At what strain along [001] under uniaxial stress does Ta3W3N4 (P4mm) reach a volume per atom of 11.928 Å³, to within 0.008 Å³? I run PET-OMat-S calculations in UPET to answer that. The available runs cover 0, +0.75, +1.5 and +2.25 %, with nothing in between.

I start at 0 % and get 11.884 Å³. The value so far is too low. Since stretching a crystal usually gives it more volume, I move to +1.5 %, which gives 11.985 Å³. A straight line through the last two runs reaches the target at about +0.65 %. The nearest setting available is +0.75 %, and it gives 11.933 Å³. This lies within the tolerance, so I stop the search.